We looked for a crystal among 14 crystals that contain indium whose minimum direct gap is 2.65 eV, within 0.05 eV, calculating one candidate at a time using LDA in GPAW. Be aware that the structures were not relaxed with the same method. The relaxation was done earlier with PBE+D3(BJ). The table below gives the mean atomic mass of each candidate, which is known beforehand.

```json
[
  {"candidate": "InSe (P6_3/mmc)", "mean atomic mass (u)": 96.90},
  {"candidate": "In2SeS (P3m1)", "mean atomic mass (u)": 85.17},
  {"candidate": "In4Se3S (Cm)", "mean atomic mass (u)": 91.03},
  {"candidate": "LiInNCl (R3m)", "mean atomic mass (u)": 42.80},
  {"candidate": "Ga5InTe6 (Cm)", "mean atomic mass (u)": 102.42},
  {"candidate": "Ga6In2Se5S3 (P3m1)", "mean atomic mass (u)": 71.19},
  {"candidate": "AlInO3 (R3m)", "mean atomic mass (u)": 37.96},
  {"candidate": "In2SeS (C2/m)", "mean atomic mass (u)": 85.17},
  {"candidate": "In2PBr (R3m)", "mean atomic mass (u)": 85.13},
  {"candidate": "InB7N8 (Cmm2)", "mean atomic mass (u)": 18.91},
  {"candidate": "Ga3InS4 (P3m1)", "mean atomic mass (u)": 56.53},
  {"candidate": "In6Se5S (Cm)", "mean atomic mass (u)": 92.99},
  {"candidate": "VInN2Cl2 (Cm)", "mean atomic mass (u)": 44.11},
  {"candidate": "Al2Ga5InSe8 (P3m1)", "mean atomic mass (u)": 71.82}
]
```

Among crystals that contain indium, a higher mean atomic mass has mostly gone with a smaller minimum direct gap in earlier results, and the search uses this.

First in line is In2SeS (P3m1). Its minimum direct gap is 0.25 eV. Too low, so we looked for a lower mean atomic mass. The choice is InB7N8, whose mean atomic mass is 18.91 u, and the result is 2.63 eV. This crystal meets the target of 2.65 eV and is the one we wanted. The search took two runs.